The maximum atomic spin moment of FeNiB2 (I-4m2) depends on the biaxial strain in the (100) plane. Runs with PBE in Quantum ESPRESSO 7.5 are used to find where it comes to 1.46 μB, within 0.02 μB. Runs can only be done at 0, +1.2, +2.4 and +3.6 %. Nothing in between is available.

The first run, at +1.2 %, gives 1.27 μB. With the value too low and no trend from one run, the next calculation at 0 % gives 1.14 μB. Joining the last two results by a straight line gives about +3.0 % for the target. At +2.4 %, the nearest setting, the result is 1.37 μB. The linear estimate from the last two runs puts the target near +3.3 %. We run at +3.6 %, the closest setting, and obtain 1.47 μB. This lies within the tolerance, and the search ends.